### Searching among crystals that contain indium for a given band gap

Among 13 crystals that contain indium, we look for one whose band gap is 2.574 eV, allowing 0.100 eV. Each candidate's band gap is calculated in turn using G0W0@PBE in VASP 6.6.1. The geometries were taken from an earlier relaxation with PBEsol, a method different from the one used here.

The following list gives the known mean atomic mass for all candidates.

| candidate | structure | mean atomic mass (u) |
|---|---|---|
| AlIn3N4 | Pm | 53.4 |
| AlInO3 | P6_3/mmc | 38.0 |
| NaInTe2 | I4/mcm | 98.3 |
| Sc2AlInN4 | P2/m | 36.0 |
| Al4GaInP6 | P3m1 | 39.9 |
| In2SeS | Pmn2_1 | 85.2 |
| YGa2InN4 | P2/m | 49.9 |
| AlGaIn2S6 | P1 | 51.9 |
| LaV2InO8 | I-4m2 | 40.3 |
| AlInP2 | R3m | 50.9 |
| ScGa2InO6 | R3 | 39.5 |
| Al2InN3 | I-4m2 | 35.1 |
| LaYIn2O6 | P3m1 | 55.3 |

Among crystals that contain indium, a higher mean atomic mass has mostly gone together with a smaller band gap in earlier results. This trend, which we apply only within crystals that contain indium, guides our choice. For the first candidate, Al2InN3, the calculation gives 2.921 eV. The result is too high, so we pick LaV2InO8, which has a higher mean atomic mass of 40.3 u. Its calculation gives 4.008 eV. This goes against the rule of thumb, since LaV2InO8 lands further from the target. Other things than the mean atomic mass matter too, and the search carries on. Since the result is above the target, we turn to a crystal with a higher mean atomic mass, namely LaYIn2O6 (55.3 u). It gives 2.501 eV. This is the crystal we were looking for, so the search ends here after three runs.